The objective is to find, among 10 point defects in crystals that contain boron, a crystal whose change in volume per atom is -1.46 % within 0.20 %. Each candidate is calculated separately with PBEsol in the unnamed code.

Values of the distance to the site's neighbours from earlier calculations are available for all candidates and are tabulated below.

\begin{tabular}{lrrr}
\hline
candidate & crystal structure & defect & mean distance to neighbours (Å) \\
\hline
AlB2 & P6/mmm & Ga-doped, cell of 72 atoms & 1.97 \\
B & R-3m & Ge-doped, cell of 48 atoms & 2.01 \\
FeCo3B4 & Pm & Cu-doped, cell of 32 atoms & 2.17 \\
Mo3B2 & P4/mbm & Nb-doped, cell of 30 atoms & 2.63 \\
TiB2 & P6/mmm & 12.5\% Nb & 2.39 \\
MoB2 & R-3m & V-doped, cell of 24 atoms & 2.29 \\
RuB2 & Pmmn & P-doped, cell of 24 atoms & 2.03 \\
TaB2 & P6/mmm & V-doped, cell of 24 atoms & 2.38 \\
Ga5InBAs7 & R3m & Cd-doped, cell of 56 atoms & 2.56 \\
UReB4 & Cmmm & Hf-doped, cell of 24 atoms & 2.75 \\
\hline
\end{tabular}

Among point defects in crystals that contain boron, a larger distance to the site's neighbours has in earlier results mostly gone with a smaller change in volume per atom. The choice of candidates is guided accordingly.

For Cd-doped Ga5InBAs7, the first candidate, the calculated change in volume per atom is -0.36 %. With the result too high, a candidate with a larger distance to the site's neighbours is selected, namely Hf-doped UReB4 at 2.75 Å. It yields -1.36 %. This crystal matches the target of -1.46 % within the tolerance. The search ends after two runs.